## On the biaxial strain in the (10-10) plane required for a given density of RbGeI3 (R3m)

For RbGeI3 (R3m), the biaxial strain in the (10-10) plane is sought at which the density equals 4.362 g/cm³ within a tolerance of 0.020 g/cm³. The calculations are done with PBEsol in GPAW. Only the settings -3, -1.5, 0, +1.5 and +3 % are available for the runs.

The initial calculation at 0 % yields 4.553 g/cm³. The current value is too high. It is known that stretching a crystal usually lowers its density, so the search continues with +1.5 %, which yields 4.463 g/cm³. A linear estimate from the last two results places the target at about +3.2 %. The closest setting available, +3 %, gives 4.372 g/cm³. This lies within the tolerance of the target value, and no further runs are needed.